Finding the biaxial strain in the (001) plane that sets the density of SiGe (Cm)

For SiGe (Cm) we seek the biaxial strain in the (001) plane that brings its density to 3.82 g/cm³, allowing a tolerance of 0.01 g/cm³. The calculations are run with SevenNet-0 in SevenNet. We are restricted to the settings 0, +1.2, +2.4 and +3.6 %, since runs are possible at these and at no others.

We begin at +3.6 % and obtain 3.67 g/cm³. It is known that stretching a crystal usually lowers its density. With the present result too low, that points us towards +2.4 %, and the calculation there gives 3.72 g/cm³. From a linear estimate, about 0.0 % should hit the target. The closest available setting is 0 %, and its result is 3.82 g/cm³. The value is now close enough to 3.82 g/cm³, and no further runs are needed.